For a set of 11 crystals that contain indium, a candidate with a transverse speed of sound of 2.574 km/s, within 0.080 km/s, was sought. The calculations were performed with the unnamed plane-wave code and r2SCAN+D3(BJ)-ATM, one candidate at a time. The mean atomic mass of each candidate, which is already known, is listed in the following table.

| candidate | mean atomic mass (u) |
|---|---|
| YScInN3 (Imm2) | 48 |
| InBPN (P3m1) | 43 |
| In4SbP3 (P-43m) | 84 |
| In3AsP2 (Imm2) | 80 |
| In4SbN3 (P-43m) | 78 |
| ScInN2 (P3m1) | 47 |
| Al2In2SbAsP2 (Pmm2) | 68 |
| In4SbAs3 (P-43m) | 101 |
| In4SbAsP2 (Pmm2) | 90 |
| In4Bi3Sb (P-43m) | 151 |
| InAs (zinc blende) | 95 |

The choice of the next candidate was based on earlier results for crystals that contain indium, according to which a higher mean atomic mass is mostly accompanied by a lower transverse speed of sound. For In4SbP3, the first candidate, the transverse speed of sound was calculated as 2.445 km/s. This result is too low, so a crystal with a lower mean atomic mass was chosen next: In3AsP2, whose mean atomic mass is 80 u. It gave 2.538 km/s. With this value, the crystal sought was found, and no further candidates were examined.